The question here is which of 10 films with (100) faces has a minimum direct gap of 1.01 eV, within 0.07 eV. The minimum direct gap is calculated for one candidate at a time with PBEsol in the unnamed plane-wave code. The table below lists the mean nearest-neighbour distance of each candidate, taken from earlier calculations.

| candidate | crystal structure | film | mean nearest-neighbour distance (Å) |
|---|---|---|---|
| AlGaAg2As2I2(100) | C2 | 12.3 Å | 2.5000 |
| Cd2SeS(100) | P4/nmm | 8.0 Å | 2.5563 |
| Ba6Sr5Ca4S15(100) | – | 11 Å, Ca at the surface | 2.8976 |
| Al2CuAgTe4(100) | I-42m | 9.1 Å | 2.5455 |
| Mg2InCuS4(100) | I-42m | 11.2 Å | 2.3595 |
| NbAlO4(100) | P2_1 | 14.6 Å | 1.8770 |
| AlGa2N3(100) | Imm2 | 6.3 Å | 1.8533 |
| TiO2(100) | P2_1/c | 9.4 Å | 1.8674 |
| MgZn2Hg2Te5(100) | I-4m2 | 8.9 Å | 2.6655 |
| Li3PS4(100) | I-42m | 8.3 Å | 2.1526 |

Within films with (100) faces, earlier results show that the minimum direct gap is mostly smaller where the mean nearest-neighbour distance is larger. This tendency guides the selection. With TiO2(100) as the first candidate, the result is 2.36 eV. To bring the value down, the next candidate is Cd2SeS(100), whose mean nearest-neighbour distance is larger at 2.5563 Å. The result is 0.70 eV. Linear estimation from the last two results gives a mean nearest-neighbour distance of about 2.4276 Å. Of the remaining crystals, Mg2InCuS4(100), at 2.3595 Å, lies nearest, and it yields 1.38 eV. From a straight line through the last two points, a mean nearest-neighbour distance of about 2.4666 Å should meet the target. The nearest candidate left is AlGaAg2As2I2(100), at 2.5000 Å, giving 1.00 eV. The tolerance is satisfied, which identifies this crystal as the one the search was looking for.